## Control of the minimum direct gap of CdSiP2 (I-42d) by biaxial strain in the (001) plane

The aim was to find the biaxial strain in the (001) plane that brings the minimum direct gap of CdSiP2 (I-42d) to 1.184 eV, within 0.010 eV. The calculations used LDA in GPAW 26.7.0. Structural relaxation was carried out earlier with a separate method, HSE06. Only the settings -1.5, -0.75, 0, +0.75 and +1.5 % can be computed.

A first calculation at 0 % yielded 1.244 eV. The result exceeded the target. A second run at +0.75 % was needed to see which way to move, and it gave 1.177 eV. This meets the tolerance. In total, the search required two runs. Between the runs, the value of 1.184 eV would be reached at roughly +0.672 %.